Screening of crystals that contain lanthanum with respect to formation energy

Among 10 crystals that contain lanthanum, the one with a formation energy of -2.9187 eV/atom, within 0.1000 eV/atom, was sought. The formation energy was calculated for one candidate at a time at the r2SCAN level with VASP. The following table lists the candidates together with their mean nearest-neighbour distance, taken from earlier calculations.

```
candidate	mean nearest-neighbour distance (Å)
La2TaAlO7 (Cmmm)	2.1148
NaLaTi2O6 (Fm-3m)	2.0980
LaSc2AlO6 (P-3m1)	2.0971
LaCu2Pt3 (Cmmm)	2.6787
La2Hg (P6_3/mmc)	3.3168
La2Zn6Ge2Sn (Amm2)	2.6719
LaTaTe4 (Cmc2_1)	2.8369
LaZn3SiPb (P6_3/mmc)	2.8559
La2MnNiO6 (Fm-3m)	2.0579
La2ScInO6 (P4/mmm)	2.2045
```

Candidates were selected with the help of earlier results for crystals that contain lanthanum, which show that a larger mean nearest-neighbour distance mostly coincides with a higher formation energy. Initially, LaCu2Pt3 was calculated, and its formation energy was found to be -0.7092 eV/atom. This result is too high, so a crystal with a smaller mean nearest-neighbour distance was chosen next: La2MnNiO6, whose mean nearest-neighbour distance is 2.0579 Å. It gave -2.8606 eV/atom. Agreement within the tolerance was thereby obtained, and the search among the crystals was ended after two runs.